At which strain along [010] under uniaxial stress does the uniaxial stress of HfGe3O8 (Immm) come to -2.563 GPa, within 0.500 GPa? This was answered with PBEsol calculations in VASP 6.6.1. Runs were possible only at -1.5, -0.75, +0.75 and +1.5 %.

At -1.5 %, the first run gave -5.247 GPa. The last value came out too low. As more stretching needs more tensile stress, the appropriate side was clear, and -0.75 % produced -2.571 GPa. As this lay within the tolerance, the search stopped here, having used two runs.